The question is which of 16 crystals of two elements reaches a mean nearest-neighbour distance of 2.37 Å to within 0.04 Å. Candidates are calculated one after another with MACE-MPA-0 in MACE. Known mean atomic mass of the candidates:

```
candidate	structure	mean atomic mass (u)
Ta3Mo	Cmcm	159.70
Ag5Au4	I4/mmm	147.47
Ta3W4	I4mm	182.60
Zr2Rh	I4/mcm	95.12
Fe3Se4	C2/m	69.06
MoSn2	I4/mmm	111.12
Fe5Co	Cmmm	56.36
TiRh3	Cu3Au type	89.15
NaAg2	cubic Laves	79.58
IrRe3	I4/mmm	187.71
Si7Sn	R3m	39.41
SrPd5	P6/mmm	103.29
ScN	zinc blende	29.48
GeO2	C2/c	34.88
TaAs	rock salt	127.94
Hf3Zn	Pmm2	150.21
```

Earlier work on crystals of two elements shows that a higher mean atomic mass is mostly found together with a larger mean nearest-neighbour distance, and this is used to direct the search.

Candidate 1: IrRe3. Result: 2.75 Å.

This is too high, so a crystal with a lower mean atomic mass is taken next: TaAs, with 127.94 u. It gives 2.62 Å.

The result exceeds the target. The next candidate therefore has a lower mean atomic mass: TiRh3 (89.15 u), which gives 2.73 Å.

The result for TiRh3 moved away from the target, contrary to the working rule, so the mean atomic mass is not all that counts. The search continues. Since the value lies above the target, Si7Sn is chosen for its lower mean atomic mass of 39.41 u. Its result is 2.40 Å.

That identifies the crystal in question, and the search stops here.